To find which of 14 films with (11-20) faces reaches an electron affinity of 3.590 eV within 0.060 eV, the candidates are calculated in turn with HSE06@PBE in GPAW 26.7.0. The calculations start from structures that were relaxed earlier with PBE.

The table below lists the band gap of each candidate, taken from earlier calculations.

| candidate | crystal structure | film | band gap (eV) |
|---|---|---|---|
| InAlN2(11-20) | R3m | 8.3 Å | 1.73 |
| AlAgO2(11-20) | R-3m | 8.7 Å | 2.67 |
| NaS(11-20) | P6_3/mmc | 11.3 Å | 2.24 |
| MgCdSe2(11-20) | P3m1 | 6.5 Å | 2.98 |
| LaYO3(11-20) | P3m1 | 5.7 Å | 3.83 |
| Zn3Se2S(11-20) | P3m1 | 8.0 Å | 2.99 |
| ZnBeSe2(11-20) | P3m1 | 5.8 Å | 3.40 |
| CdHgS2(11-20) | P3m1 | 6.3 Å | 2.47 |
| Al2TeC(11-20) | R3m | 5.5 Å | 0.90 |
| Al2GaP3(11-20) | P3m1 | 3.9 Å | 2.93 |
| GaInAsP(11-20) | R3m | 12.4 Å | 1.53 |
| Ga2AsP(11-20) | – | 8 Å, As at the surface | 2.24 |
| MgSiN2(11-20) | R3m | 6.2 Å | 2.94 |
| Al2InSb3(11-20) | P3m1 | 9.0 Å | 1.36 |

In earlier results for films with (11-20) faces, the electron affinity mostly falls as the band gap rises, so that a larger band gap goes with a smaller electron affinity. The candidates are chosen accordingly. The first crystal to be calculated is LaYO3(11-20), and the result is 1.182 eV. Since the value is too low, a candidate with a smaller band gap is chosen next. This is Al2InSb3(11-20), whose band gap is 1.36 eV, and its result is 3.724 eV. The last two results, joined by a straight line, meet the target at a band gap of about 1.49 eV. Of the remaining crystals, GaInAsP(11-20) (1.53 eV) is closest. It gives 3.903 eV. The value for GaInAsP(11-20) went in the wrong direction, despite what the band gap suggested. The band gap alone does not fix the result, so the search carries on. Because the value is too high, the search turns to InAlN2(11-20), which has a larger band gap (1.73 eV). The calculation gives 4.199 eV. Contrary to the rule of thumb, InAlN2(11-20) lies further from the target than the previous candidate. This shows that the band gap is not the only factor, and the search goes on. Since the value is too high, a candidate with a larger band gap is chosen next. This is CdHgS2(11-20), whose band gap is 2.47 eV, and its result is 4.122 eV. To bring the value down, the next candidate should have a larger band gap. The choice is MgCdSe2(11-20), at 2.98 eV, which gives 3.586 eV. With this result inside the tolerance, the crystal is identified, and the workflow stops after six runs.